The aim is to establish the strain along [111] under uniaxial stress for which the Fermi velocity of LiMg2Ag (Heusler) lies within 0.006 ×10⁵ m/s of 10.978 ×10⁵ m/s. To this end, runs at several settings were made with r2SCAN in VASP 6.6.1. It should be understood that results can be obtained solely at -0.75, 0, +0.75 and +1.5 %.

The search begins at 0 %, where the value obtained is 11.028 ×10⁵ m/s. The value exceeds the target. One run alone does not indicate the direction of change, so a further run follows at +1.5 %, giving 10.916 ×10⁵ m/s. On a linear estimate from the preceding two runs, the target should be met near +0.67 %. The next run is at +0.75 %, the nearest setting available, and gives 10.978 ×10⁵ m/s. At +0.75 % the result, 10.978 ×10⁵ m/s, is within the required tolerance. The search is complete after three runs.